Reaching a set mean nearest-neighbour distance in GaIn5Se5S (P3m1) by changing the strain along [1-100] under uniaxial stress

For GaIn5Se5S (P3m1), which strain along [1-100] under uniaxial stress brings the mean nearest-neighbour distance to 2.5703 Å, within 0.0006 Å? We calculate it with PBEsol+D3, using GPAW 26.7.0. Only -1.5, 0, +1.5 and +3 % are possible settings for a run here.

Run one, at 0 %: 2.5783 Å.

The value so far is too high. Since stretching a crystal usually moves its atoms apart, the next setting to try is -1.5 %, and it gives 2.5705 Å.

2.5705 Å at -1.5 % is close enough to 2.5703 Å, reached after two runs.